**Finding the strain along [010] under uniaxial stress that gives NaGe2N3 (Cmc2_1) a chosen band gap**

The aim is to find the strain along [010] under uniaxial stress that brings the band gap of NaGe2N3 (Cmc2_1) to 3.613 eV, to within 0.008 eV. Each run is a calculation with HSE06@PBE in GPAW 26.7.0. Before these calculations, the structures were relaxed with a different method, PBE. Calculations are available only at -2.25, -1.5, -0.75 and 0 %.

The calculation at 0 %, the first in the series, gives 3.596 eV. At the first setting, which lies at the edge of the range, the value was too low. The search continues on the only side left, with −1.5 %, and the result is 3.675 eV.

The target lies between the results at −1.5 % and 0 %, so the next run is at −0.75 %, between the two. It gives 3.638 eV. The search ends without a match. Between −0.75 % and 0 %, two adjacent settings, the result crosses the target of 3.613 eV, although neither comes within the tolerance. Of the two, 0 % comes closest with 3.596 eV. Interpolating linearly gives a setting of about −0.30 %.

The following table gives every run mentioned above, listed in the order they were made.

| strain (%) | band gap (eV) |
|---|---|
| 0 | 3.596 |
| −1.5 | 3.675 |
| −0.75 | 3.638 |